A hunt through crystals that contain oxygen for a target minimum direct gap

Which of 8 crystals that contain oxygen has a minimum direct gap of 3.22 eV, within 0.10 eV? To find out, we calculate the minimum direct gap with BLYP in VASP, one candidate at a time. These calculations start from structures that had already been relaxed with another method, r2SCAN.

The mean atomic mass of every candidate is already known:

| candidate | mean atomic mass (u) |
|---|---|
| Nb2O5 (Pmmn) | 38 |
| TaRhO4 (I4_1md) | 58 |
| NaSbO3 (Pnma) | 39 |
| LaAl2BiO6 (R32) | 50 |
| KClO3 (P2_1/m) | 25 |
| MgZnO2 (R3m) | 30 |
| LaScAl2O6 (R32) | 33 |
| SiGeO4 (P2) | 27 |

Earlier results for crystals that contain oxygen offer a useful guide: those with a higher mean atomic mass mostly have a smaller minimum direct gap.

First up is LaAl2BiO6, and its minimum direct gap is 2.94 eV.

The result is below the target, so we turn to a crystal with a lower mean atomic mass, namely Nb2O5 (38 u), which gives 2.95 eV.

The value lies below the target. A crystal with a lower mean atomic mass should help, so LaScAl2O6 (33 u) is next, giving 3.76 eV.

The trail ends here without a match. The pattern in the data points to a mean atomic mass somewhere between 33 u and 38 u, but no candidate that is still untested lies in that range. Of the crystals we did try, Nb2O5 came nearest, with 2.95 eV.